Target: volume per atom of SiGe5N8 (F-43m) equal to 9.917 Å³, tolerance 0.020 Å³. Variable: biaxial strain in the (111) plane. Method: PET-MAD-S 1.6. Program: UPET. Runs are available only at the following settings: 0, +1, +2 and +3 %.

Starting at 0 %, the result is 9.582 Å³.

The current result is too low. It is known that stretching a crystal usually gives it more volume. Accordingly, +2 % is chosen next. Result: 9.909 Å³.

The tolerance is met. No further runs are made.